## Which share of In replaced by Al gives GaIn4As5 (Cm) the wanted lattice parameter c

I looked for the share of In replaced by Al that brings the lattice parameter c of GaIn4As5 (Cm) to 16.88 Å, within 0.05 Å, using PBEsol in VASP 6.6.1 and trying one setting after another. Bear in mind that the calculations can be set up at 0, 37.5, 62.5, 75 and 100 % and at no other settings.

At 0 %, the first calculation came out at 17.52 Å. Since the starting run sat at the extreme end of the range and its result was already too high, the search could only move the other way. I tried 37.5 % next and got 17.12 Å. The last two runs, joined by a straight line, point to about 60 %. I ran the nearest setting available, 62.5 %, which came out at 16.88 Å. Since this lies within the tolerance, the search was complete after three runs.